Using SIESTA with PBE, runs at several settings were made to find the pressure at which the density of NiSi2 (fluorite) is 4.799 g/cm³, within 0.020 g/cm³. Only the settings 0, 4, 8, 12 and 16 GPa were available for the runs.

Starting at 0 GPa, the calculation returns 4.680 g/cm³. Physics gives a clear hint here: pressure raises the density. With the value too low, the next setting to try was 8 GPa, and it produced 4.923 g/cm³. The last two runs give a straight line that meets the target at roughly 3.9 GPa, and the run at the closest available setting, 4 GPa, gives 4.805 g/cm³. This meets the target of 4.799 g/cm³ within the tolerance, which brought the search to an end.